## Finding the biaxial strain in the (0001) plane that gives HfNbCN (R3m) a chosen volume per atom

The question here is at which biaxial strain in the (0001) plane the volume per atom of HfNbCN (R3m) reaches 11.442 Å³, within 0.030 Å³. I answered it with PBEsol calculations in VASP 6.6.1. Runs are possible only at the following settings: 0, +1.5, +3 and +4.5 %.

The first run, at 0 %, gives 11.251 Å³. So far the result is too low. Since stretching a crystal usually gives it more volume, the next setting should be +3 %. The run with +3 % gives 11.668 Å³. A straight line through the last two runs reaches the target at about +1.4 %. The nearest available setting is +1.5 %. It gives 11.459 Å³. This value is close enough to 11.442 Å³. No further runs are needed.